## The strain along [100] under uniaxial stress at which CsPbBrCl2 (P4/mmm) attains a given band gap

Calculations with G0W0@PBE in ABINIT 10.8.3 serve to find the strain along [100] under uniaxial stress at which the band gap of CsPbBrCl2 (P4/mmm) equals 2.557 eV within 0.010 eV. The crystal structures had been relaxed beforehand with PBEsol. Runs could be performed at -3, -2, -1 and 0 % and at no other settings.

A first calculation at -3 % gives 2.477 eV. The value from the first run, made at an extreme setting, lies below the target. With the search thus confined to one side, -2 % follows and gives 2.562 eV. This lies within the tolerance, and the search ends after two runs. By interpolation between the runs, the setting for exactly 2.557 eV is about -2.06 %.